## Crystals of three elements screened for a target minimum direct gap

From a set of 13 crystals of three elements, a crystal with a minimum direct gap of 1.52 eV (tolerance 0.10 eV) is sought. The calculations are carried out with PBEsol+D3 in GPAW 26.7.0, for one candidate at a time. All structures used here were previously relaxed with r2SCAN+D3(BJ). The values of the mean atomic mass, known beforehand for all candidates, are given in the table below.

| candidate | structure | mean atomic mass (u) |
|---|---|---|
| In4SeS3 | P1 | 79.3 |
| GaInSe2 | R3m | 85.6 |
| GaIn3Se4 | Pm | 91.3 |
| AlSnTe3 | P-31m | 105.7 |
| H16C11O2 | P-1 | 6.2 |
| Ge2H2O3 | R-3 | 27.9 |
| ZnSnO2 | P4mm | 54.0 |
| GeSn2Se6 | P-31m | 87.1 |
| H8C9S | P2_1/c | 8.2 |
| BiTeI | P6_3mc | 154.5 |
| Cd3Br4Cl2 | P-1 | 80.9 |
| Zn2PI | P3m1 | 72.2 |
| Bi3SbTe6 | Pm | 151.4 |

Previous results for crystals of three elements suggest that the minimum direct gap is mostly smaller when the mean atomic mass is higher, and the candidates are chosen accordingly.

For the first candidate, AlSnTe3, the calculation yields 0.70 eV. This lies below the target. With its lower mean atomic mass of 79.3 u, In4SeS3 is calculated next and gives 1.46 eV. The deviation from the target is within the tolerance, which identifies this crystal as the one sought.